### GaP (zinc blende): uniaxial stress against strain along [111] under uniaxial stress

This run series determines the strain along [111] under uniaxial stress at which the uniaxial stress of GaP (zinc blende) reaches 2.4 GPa, within 0.2 GPa. Each run is a MACE-MPA-0 calculation in MACE. The available settings are limited to -2, -1, +1 and +2 %.

The first run is at −2 %. It gives −2.5 GPa. The value so far is too low. Since more stretching needs more tensile stress, the next setting is taken from the side this points to. That setting is +1 %. It gives 1.2 GPa. Fitting a straight line to the last two runs gives an estimate of +2.0 %. The run is made at +2 %, the nearest available setting. The result is 2.5 GPa. This meets the tolerance. The workflow ends the search.